The mean nearest-neighbour distance of SiC2 (P3m1) depends on the biaxial strain in the (0001) plane. Runs with non-SCC DFTB in DFTB+ are used to find where it comes to 1.705 Å, within 0.001 Å. Runs can only be done at -3.6, -2.4, -1.2 and 0 %. Nothing in between is available.

At 0 %, the first calculation yields 1.730 Å. So far the result is too high. It is known that stretching a crystal usually moves its atoms apart. This points to -1.2 % as the next setting, and it gives 1.721 Å. Joining the last two results by a straight line gives about -3.3 % for the target. At -3.6 %, the nearest setting, the result is 1.705 Å. The target of 1.705 Å is met within the tolerance, and the search finishes after three runs.